The strain along [1-100] under uniaxial stress at which the lattice thermal conductivity at 300 K of MoS2 (P6_3/mmc) comes to 59.9 W/(m K), within 0.2 W/(m K), is sought. Calculations were performed with rev-vdW-DF2 in VASP 6.6.1. No settings other than -3, -2, -1 and 0 % were considered in the calculations.

First, a run at -3 % is performed, giving 63.8 W/(m K). A value that was too high was obtained in the first run, which used one of the two extreme settings. The remaining candidates all lay on one side, and -2 % was taken next. The result was 62.9 W/(m K). The last step was in the right direction but insufficient, so the search is continued at 0 %, where 59.8 W/(m K) is obtained. This value lies within the tolerance, so the search was concluded after three runs. Interpolation between the runs places the exact value of 59.9 W/(m K) at about -0.06 %.

The following table lists every run described above, in the order of execution.

| strain (%) | lattice thermal conductivity at 300 K (W/(m K)) |
|---|---|
| -3 | 63.8 |
| -2 | 62.9 |
| 0 | 59.8 |